Here we're looking for the biaxial strain in the (110) plane that gives InSnO4 (I-4m2) a mean nearest-neighbour distance of 2.0881 Å, within 0.0008 Å. The calculations are done with PET-OMat-S in UPET 0.3.1. Keep in mind that the choices are -3.6, -2.4, -1.2 and 0 %. We can't do a run at any other setting.

The first run, at 0 %, gives 2.0904 Å.

The value so far is too high, and we know that stretching a crystal usually moves its atoms apart. That points us to -1.2 %, which gives 2.0864 Å. At this point there's nothing left to try: -1.2 % and 0 % are neighbours, 2.0881 Å lies between their results, and both are outside the tolerance. The nearer one is -1.2 %, giving 2.0864 Å. A linear estimate places the target at about -0.7 %.